# Strain along [1-100] under uniaxial stress as a handle on the volume per atom of Cd3Cu2P10 (R3m)

Task: find the strain along [1-100] under uniaxial stress at which the volume per atom of Cd3Cu2P10 (R3m) reaches 20.05 Å³, within 0.01 Å³. Each trial is a PBE calculation in CP2K 2026.2. The settings that can be run are -1, -0.5, 0, +0.5 and +1 %, and nothing in between.

A first calculation at −0.5 % yields 19.89 Å³. So far the result is too low, and it is known that stretching a crystal usually gives it more volume. The search therefore continues with +0.5 % and obtains 19.99 Å³. From a linear estimate based on the last two runs, the target lies near +1.10 %. The closest setting we can use is +1 %, giving 20.04 Å³. This result lies within the tolerance, and the search ends here.